Here is how I searched 8 crystals of space group Pm-3m for a Young's modulus of 305 GPa, to within 9 GPa. Each candidate was calculated separately with PBE in VASP.

Here is the volume per atom for each candidate, taken from earlier calculations:

| candidate | volume per atom (Å³) |
|---|---|
| Sn4As3P | 23.88 |
| ScSn3N4 | 13.87 |
| Sc3AlN4 | 10.91 |
| Y4PTe3 | 27.69 |
| Mg3ZnSe4 | 20.51 |
| Ca3SnS | 30.00 |
| KNa3F4 | 15.17 |
| Y4P3S | 22.32 |

I chose with one rule in mind: for crystals of space group Pm-3m, earlier results show the volume per atom and the Young's modulus mostly move in opposite directions, so a larger volume per atom points to a lower Young's modulus. For KNa3F4, my first calculation, I got 59 GPa. That was too low. I tried Sc3AlN4 next, with a volume per atom of 10.91 Å³, which is smaller, and found 376 GPa. The last two points, on a straight line, suggest a volume per atom of about 11.86 Å³. Among those left, ScSn3N4 is nearest with 13.87 Å³. It came out at 155 GPa. I've now made three runs in total and found no crystal that fits. Given the rule I followed in choosing candidates, the results point to a volume per atom somewhere from 10.91 Å³ to 13.87 Å³, yet no remaining candidate sits in that interval. Sc3AlN4 came nearest, with 376 GPa.